# Selecting from crystals with the spinel structure that contain sulfur by minimum optical phonon frequency

Our target is a minimum optical phonon frequency of 56.2 cm⁻¹, with a tolerance of 3.0 cm⁻¹. The candidates are 14 crystals with the spinel structure that contain sulfur. We compute their minimum optical phonon frequencies one by one with PBEsol in VASP.

The table lists the mean nearest-neighbour distance of each candidate. These values come from earlier calculations.

```
candidate,mean nearest-neighbour distance (Å)
Lu2ZnS4,2.441
MgCr2S4,2.392
MgIn2S4,2.507
Al2HgS4,2.435
Sc2CdS4,2.520
Y2MgS4,2.547
ZnAl2S4,2.343
Mg2SiS4,2.271
In2CdS4,2.552
ZnIn2S4,2.432
MgSc2S4,2.474
La2MgS4,2.627
CaAl2S4,2.476
Cr2CdS4,2.401
```

We can use a trend found in earlier results for crystals with the spinel structure that contain sulfur. In these crystals, the minimum optical phonon frequency is mostly lower where the mean nearest-neighbour distance is larger. That guides our choice. First we take Sc2CdS4. Its minimum optical phonon frequency is 82.4 cm⁻¹. This is too high. So we choose a crystal with a larger mean nearest-neighbour distance: La2MgS4, with 2.627 Å. It gives 23.4 cm⁻¹. From the last two points, a straight line predicts a mean nearest-neighbour distance of roughly 2.568 Å. The nearest remaining crystal is In2CdS4, with 2.552 Å. It yields 46.4 cm⁻¹. The result falls short of the target. The next candidate should have a smaller mean nearest-neighbour distance. We take Y2MgS4, whose mean nearest-neighbour distance is 2.547 Å, and obtain 55.3 cm⁻¹. The result agrees with the target 56.2 cm⁻¹ within the tolerance. The search ends with this crystal after four runs.